Calculations with GFN1-xTB, performed in tblite, are used to locate the shear strain between [110] and [001] at which Si4SnC5 (I-4m2) has a band gap of 1.792 eV, within 0.007 eV. Within this study, a crystal can be computed at 0, +1.12, +2.25 and +3.38 % only.

At 0 %, the starting point, the calculation returns 1.824 eV. With the extreme setting of the first run giving too high a result, every remaining candidate lay on a single side of it. Of these, +2.25 % was tried next, and the calculation returned 1.779 eV. A straight line through the previous two results meets the target at approximately +1.6 %. Running at the nearest available setting, +1.12 %, gives 1.813 eV. The target of 1.792 eV lies between the results for +1.12 % and +2.25 %, two settings that sit next to each other, and both fall outside the tolerance. The better of them is +2.25 %, with 1.779 eV. Were a setting between them available, linear interpolation indicates it would lie near +1.8 %.